The aim is the biaxial strain in the (001) plane at which InCo2Ni (I4/mmm) has a maximum atomic spin moment of 1.50 μB (tolerance 0.01 μB). Runs were done with PBE in GPAW. Only -1.2, 0, +1.2 and +2.4 % can be run, and nothing in between.

Starting at +2.4 % gives 1.38 μB. Too low at the extreme setting means the remaining settings are all on one side. The next run uses +1.2 % and returns 1.43 μB. From a linear estimate the target lies at about -0.5 %, so next is 0 %, the closest available. It gives 1.47 μB. Fitting a line through the last two results puts the target near -0.9 %. I ran the nearest setting, -1.2 %: 1.50 μB. That is within the tolerance of the target, so the search stops here after four runs.

For reference, here are the runs in the sequence they were done.

| strain (%) | max. spin moment of an atom (μB) |
|---|---|
| 2.4 | 1.38 |
| 1.2 | 1.43 |
| 0 | 1.47 |
| -1.2 | 1.50 |